### Picking a crystal from crystals that contain silicon to match a set minimum direct gap

I search 14 crystals that contain silicon for a minimum direct gap of 2.808 eV, allowing 0.200 eV. One candidate at a time, I compute the minimum direct gap with r2SCAN in VASP. Before these calculations, I relaxed the crystal structures with PBE.

Known in advance is the mean atomic mass of each candidate, as follows.

```
candidate           mean atomic mass (u)
YAlSi2O7 (C2/m)                    25.82
SiGe (wurtzite)                    50.36
TiSi2O6 (C222)                     22.23
Hf2Si3C5 (R3m)                     50.13
Cr2MoSi6 (C222)                    40.94
Si2SnO6 (C222)                     30.10
ScTaPd2Si2 (R3m)                   82.49
K2Si2Sn2O7 (P-3m1)                 37.21
Si7PbC8 (P3m1)                     31.24
SnSiO4 (Pnc2)                      35.13
TiSiO4 (R-3m)                      23.32
SiGe3O8 (C2/m)                     31.16
ZrHfSiO6 (P3m1)                    43.75
SiGe7 (P3m1)                       67.06
```

I choose using a trend from earlier results for crystals that contain silicon: where the mean atomic mass is higher, the minimum direct gap is mostly smaller.

My first choice is Si2SnO6, which gives 3.757 eV.

To bring the value down I need a higher mean atomic mass, so I calculate K2Si2Sn2O7 (37.21 u) and find 3.516 eV.

The result is above the target. Next I try ZrHfSiO6, whose mean atomic mass is higher (43.75 u), and obtain 2.863 eV.

This is the crystal I was looking for, found after three runs.